Screening crystals that contain manganese for a target density

The search covers 9 crystals that contain manganese, with a target density of 6.80 g/cm³ and a tolerance of 0.10 g/cm³. The density of one candidate at a time is calculated with rev-vdW-DF2 in VASP.

Known values of mean atomic mass for all candidates are given below.

| candidate | mean atomic mass (u) |
|---|---|
| MnBr2 (C2/m) | 71.58 |
| MnH2O2 (C2/m) | 17.79 |
| TiMnS2Br2 (Pmm2) | 54.46 |
| MnPbCl6 (R3) | 59.35 |
| MnS2 (Fd-3m) | 39.69 |
| MnBr2 (R-3m) | 71.58 |
| MnSnP2S6 (C2) | 42.80 |
| MnI2 (CdI2 type) | 102.91 |
| MnPtAs (P4_2/mmc) | 108.31 |

As a guide, earlier data on crystals that contain manganese show that the density is mostly higher for those whose mean atomic mass is higher.

The first candidate is TiMnS2Br2, with a calculated density of 4.15 g/cm³.

This is below the target, so the next candidate has a higher mean atomic mass: MnI2, with a mean atomic mass of 102.91 u. It gives 5.20 g/cm³.

Since the value falls short of the target, a crystal with a higher mean atomic mass is chosen next. This is MnPtAs, at 108.31 u, which gives 9.93 g/cm³.

The search ends without a match. From the results so far and the rule that guided the search, the wanted crystal should have a mean atomic mass between 102.91 u and 108.31 u, but none of the untried candidates lies in that interval. The closest result was that of MnI2, at 5.20 g/cm³.